Dependence of the volume per atom of WSi2 (I4/mmm) on biaxial strain in the (110) plane

The question addressed is at which biaxial strain in the (110) plane the volume per atom of WSi2 (I4/mmm) comes to 13.39 Å³, within 0.02 Å³. It is answered with PBEsol calculations in VASP. The available settings are limited to -0.5, 0, +0.5 and +1 %.

A value of 13.27 Å³ results from the initial run at -0.5 %. The value obtained so far is too low. Since stretching a crystal usually gives it more volume, 0 % was run next, and 13.38 Å³ was obtained. This lies within the tolerance of the target, and the search is stopped here.